Searching crystals that contain aluminium for a given effective electron mass

Which of these 12 crystals that contain aluminium reaches an effective electron mass of 0.32 mₑ, to within 0.02 mₑ? Candidates were calculated one by one, r2SCAN in GPAW. Before these calculations, all crystal structures were relaxed with PBEsol. The band gap of each candidate is known from earlier calculations:

| candidate | structure | band gap (eV) |
|---|---|---|
| ScAl2GaN4 | I-4 | 3.64 |
| AlGa7SbAs5P2 | Pm | 0.73 |
| AlGaAg2S4 | I-4 | 1.97 |
| Al3In2BN6 | P1 | 2.73 |
| AlInO3 | R3m | 2.94 |
| AlGa2InSb4 | Pm | 0.69 |
| Al2AsP | R3m | 1.72 |
| AlInO3 | P6_3/mmc | 3.02 |
| AlGa2Sb3 | I-4m2 | 0.84 |
| AlGaCu2O4 | P-3m1 | 1.68 |
| AlGa2As3 | P3m1 | 1.31 |
| Na2LiAlH6 | Fm-3m | 3.33 |

Among crystals that contain aluminium, a larger band gap has mostly gone with a larger effective electron mass in earlier results, so the search uses that. AlGa2Sb3 first: 0.06 mₑ. Below target, so the next candidate has a larger band gap: AlGaAg2S4 at 1.97 eV. It gives 0.21 mₑ. Linear estimate from the last two points: band gap about 2.80 eV. Nearest candidate left: Al3In2BN6 at 2.73 eV. Result: 0.31 mₑ. That is close enough to 0.32 mₑ to be within the tolerance, so this crystal is the one sought.